We look for the uniaxial strain along z at which SiO2 (rutile) has a pressure of -9.63 GPa, within 0.40 GPa. The runs use PBE in the unnamed code. Calculations exist for +0.6, +1.2, +1.8, +2.4 and +3 % and for no other settings.

We start at +1.2 %. The result is -4.01 GPa. The value so far is too high. Since stretching a crystal lowers the pressure in it, the next setting is +1.8 %. It gives -5.94 GPa.

A straight line through the last two runs reaches the target near +2.95 %. The closest available setting is +3 %, which gives -9.56 GPa. This is within the tolerance, so the search ends.